**Searching crystals of space group Amm2 that contain carbon for a target formation energy**

This search goes through 10 crystals of space group Amm2 that contain carbon looking for a formation energy of −0.77 eV/atom within 0.05 eV/atom. The formation energy of each candidate comes from a separate r2SCAN calculation in VASP.

Here is the volume per atom for each candidate, as found in earlier calculations.

| candidate | volume per atom (Å³) |
|---|---|
| Ta2NbCN2 | 11.666 |
| NbSi3Ge2C2 | 15.773 |
| Hf3Nb5C8 | 11.654 |
| GeP2H5CI3 | 25.453 |
| ScZr3B2C4 | 11.991 |
| Sn7C | 29.958 |
| Y2Re4SiGeC2 | 15.808 |
| SnP2H5CI3 | 25.851 |
| PbP2H5CI3 | 25.247 |
| Nb3B2C | 12.143 |

The search draws on a trend seen in earlier results for crystals of space group Amm2 that contain carbon: a larger volume per atom mostly comes with a higher formation energy.

1. To begin, we calculate Hf3Nb5C8 and obtain −0.89 eV/atom.
2. We need to go up, so we try Nb3B2C, whose volume per atom of 12.143 Å³ is larger. The calculation gives −0.41 eV/atom.
3. That is too high, so we move to a crystal with a smaller volume per atom: Ta2NbCN2, at 11.666 Å³. It gives −1.06 eV/atom.
4. Below target. Going to a larger volume per atom, we calculate ScZr3B2C4 (11.991 Å³) and get −0.79 eV/atom.

Since the value is within the tolerance, this is the crystal the search was meant to find.